# Target mean nearest-neighbour distance for GaBP2 (R3m) and the strain along [0001] under uniaxial stress that yields it

Target: a mean nearest-neighbour distance of 2.0764 Å for GaBP2 (R3m), within 0.0006 Å. The strain along [0001] under uniaxial stress is varied. Runs use rSCAN in GPAW. Runs are available only at -1, -0.5, 0, +0.5 and +1 %.

At 0 %, the first run gives 2.0792 Å. Current value: too high. It is known that stretching a crystal usually moves its atoms apart. That points to -0.5 %, which gives 2.0760 Å. This meets the target of 2.0764 Å. No further runs.